We search for the pressure that sets the mean nearest-neighbour distance of Ti2TeSe2S (P3m1) to 2.539 Å within 0.003 Å. Each run uses PBE+D3(BJ) in VASP. Calculations are available only at 0, 2, 4 and 8 GPa.

We begin with 2 GPa, which gives 2.531 Å. The result to date is too low. The next step follows from the fact that pressure usually brings the atoms closer together. Setting 0 GPa gives 2.545 Å. The search ends without a setting inside the tolerance. The target, 2.539 Å, falls between the results of the neighbours 0 GPa and 2 GPa. Of these, 0 GPa is closer, at 2.545 Å. A linear estimate places the target at about 0.9 GPa.